Matching a target minimum direct gap within crystals of space group R3m that contain sulfur

This search goes through 14 crystals of space group R3m that contain sulfur to find one with a minimum direct gap of 1.8 eV, within 0.1 eV. The minimum direct gap is calculated for one candidate at a time, using LDA in CP2K 2026.2. We already have the mean atomic mass for each candidate, so we list it here:

| candidate | mean atomic mass (u) |
|---|---|
| Bi2Te2S | 141.04 |
| Sc3InSe3S3 | 58.28 |
| Al4TeSe2S | 53.19 |
| Mg5Se2S3 | 37.56 |
| Sn4Se3S5 | 72.67 |
| SbAsTe2S | 96.79 |
| Zn5Te4S | 86.94 |
| MgCdSeS | 61.94 |
| In4TeSe2S | 97.11 |
| GeSnTeS | 87.75 |
| MgCd3HgS5 | 72.24 |
| Ga4TeSe2S | 74.56 |
| MgZnSeS | 50.18 |
| Al2CS | 24.51 |

Among crystals of space group R3m that contain sulfur, a higher mean atomic mass has mostly gone together with a smaller minimum direct gap in earlier results, which helps guide the choice here.

Our first calculation is for Bi2Te2S. The result is 0.4 eV. Since that falls short, we go for a lower mean atomic mass. GeSnTeS, with a mean atomic mass of 87.75 u, gives 0.2 eV. The result for GeSnTeS moved away from the target, against the rule of thumb, so the mean atomic mass is not all that counts here. We carry on with the search. To bring the value up, we choose a crystal with a lower mean atomic mass, namely Al2CS (24.51 u). The result is 1.7 eV. This crystal meets the target of 1.8 eV within the tolerance, and the search ends.